Searching crystals that contain manganese for a target maximum atomic spin moment

The aim is to find, among 11 crystals that contain manganese, a crystal whose maximum atomic spin moment is 4.30 μB within 0.10 μB. We use PBEsol in PySCF 2.15.1 and calculate one candidate at a time.

The table below lists the density of states near the Fermi level of each candidate, taken from earlier calculations.

```
candidate           DOS within 0.2 eV of the Fermi level (states/eV per atom)
MnO (rock salt)                                                           0.5
MnFeCo3Ni3 (P-4m2)                                                        1.1
MnNiO2 (P4/mmm)                                                           0.5
MnAu (CsCl type)                                                          0.6
MnNi3 (Cu3Au type)                                                        1.0
MnFe3 (P4/mmm)                                                            0.9
Mn2Cu2AsP (P4mm)                                                          0.3
MnW (Cmmm)                                                                0.8
Mn3Ge (P6_3/mmc)                                                          1.0
MnTe (rock salt)                                                          0.6
MnW (CsCl type)                                                           1.4
```

The choice is guided by a trend seen in earlier results for crystals that contain manganese: a higher density of states near the Fermi level mostly means a smaller maximum atomic spin moment.

We start with MnFe3, which gives 2.35 μB.

We need a higher value, so we choose MnO with its lower density of states near the Fermi level of 0.5 states/eV per atom. It gives 4.55 μB.

Since the value is too high, we move to MnAu, which has a higher density of states near the Fermi level (0.6 states/eV per atom). The result is 4.40 μB.

The search ends here, since this crystal is the one sought.